## Progress report: pressure and the mean nearest-neighbour distance of AgGaS2 (I-42d)

For AgGaS2 (I-42d), I want to know at which pressure the mean nearest-neighbour distance equals 2.3393 Å to within 0.0020 Å. I run ABINIT 10.8.3 with PBEsol at a series of settings to find out. I have set up calculations at 0, 1, 2 and 4 GPa only. Settings between these values are not possible.

At 0 GPa I get 2.3428 Å.

The value so far was too high. Since pressure usually brings the atoms closer together, I moved to 1 GPa, on the side this points to, and obtained 2.3331 Å.

Neither 0 GPa nor 1 GPa gives a result within the tolerance, although they are neighbouring settings and the target of 2.3393 Å lies between their results. The nearest I can get is 0 GPa, with 2.3428 Å. By a straight line between the two results, the target would be reached at about 0.4 GPa.